The aim was a density of 5.204 g/cm³ for Co3RuSi8 (C2/m), to within 0.008 g/cm³, by adjusting the pressure. The calculations used MACE-MPA-0 in MACE. Calculations can only be run at the following settings: 0, 1.5, 3, 4.5 and 6 GPa.

At 0 GPa, the calculation gives 5.158 g/cm³.

Because pressure raises the density, and the current value is too low, the appropriate next step is 1.5 GPa. The run there gives 5.201 g/cm³.

This meets the target within the tolerance. The search is complete after two runs.